# On the biaxial strain in the (001) plane required for a given minimum optical phonon frequency of Sc2AlInN4 (P-4m2)

At what biaxial strain in the (001) plane does the minimum optical phonon frequency of Sc2AlInN4 (P-4m2) reach 98 cm⁻¹, to within 1 cm⁻¹? This question is addressed here by calculations with PBEsol in VASP. The set of settings at which calculations were possible is limited to -0.75, 0, +0.75 and +1.5 %.

Calculated at +0.75 %, the value is 105 cm⁻¹. The value lies above the target. To establish the direction in which to proceed, a second run is made at -0.75 %, with the result 98 cm⁻¹. This value meets the target of 98 cm⁻¹ within the tolerance, so no further runs are required.